Which of 10 crystals of 5 elements has a refractive index of 2.205, within 0.020? The refractive index is calculated with PBEsol in VASP, one candidate at a time.

From earlier calculations, the candidates have the following band gaps.

```
candidate      structure  band gap (eV)
KCaZrTaO6          F-43m          2.687
Rb2NaTi2AgO6          C2          2.334
Mg3ZnCd2Se3S3       P31m          1.551
HfSiGeSnO8            Pm          1.968
Ba4ZrHf2TiO12     P4/mmm          2.385
Cs2AgBiIBr5         I4mm          0.952
BaSrNbBiO6           I-4          2.211
SrMgMoPbO6           I-4          2.071
ZrHfTiGeO8           I-4          3.210
Na2InH4ClO4       P4/nmm          3.349
```

Guide: for crystals of 5 elements, earlier results show a lower refractive index mostly where the band gap is larger. Start with Mg3ZnCd2Se3S3: 2.361. Too high. Next is SrMgMoPbO6, whose band gap is larger (2.071 eV). Result: 2.476. SrMgMoPbO6 moves away from the target, so band gap is not the only factor. Continuing. To come down, the search turns to a larger band gap: KCaZrTaO6 (band gap 2.687 eV) yields 2.216. So this crystal is the one sought.